## Search across crystals that contain lead for a given mean nearest-neighbour distance

Among 11 crystals that contain lead, we look for one whose mean nearest-neighbour distance lies within 0.03 Å of 2.14 Å. The calculations use VASP 6.6.1 at the PBE level, one candidate at a time. Below, the candidates are listed together with their mean atomic mass, which is known beforehand.

| candidate | structure | mean atomic mass (u) |
|---|---|---|
| Cr2CoPb | Heusler | 93 |
| FeRu2Pb | Heusler | 116 |
| LaSn2PbO6 | R32 | 68 |
| CaMn2Pb2 | I4/mmm | 113 |
| Ir6GePb | P-6m2 | 179 |
| GePbAsN | P3m1 | 92 |
| Pb2TeS | P-4m2 | 144 |
| Sr2MgNb2PbO9 | P-3m1 | 49 |
| GePbO4 | I4_1md | 57 |
| TiTaPb2O6 | P4/mmm | 74 |
| Cu5AgPb2 | Amm2 | 105 |

Among crystals that contain lead, a higher mean atomic mass has mostly gone with a larger mean nearest-neighbour distance in earlier results. The search uses this to decide which candidate to try.

The first candidate is Ir6GePb, with a calculated mean nearest-neighbour distance of 2.75 Å. The result lies above the target. We therefore move to a lower mean atomic mass and try CaMn2Pb2 (113 u), which gives 2.91 Å. Against the rule of thumb, CaMn2Pb2 takes the value further from the target. Clearly the mean atomic mass is not all that matters, and the search goes on. Since the value is too high, Sr2MgNb2PbO9 is tried next because of its lower mean atomic mass of 49 u. Its result is 2.15 Å. As this falls within the tolerance, the search ends with this crystal after three runs.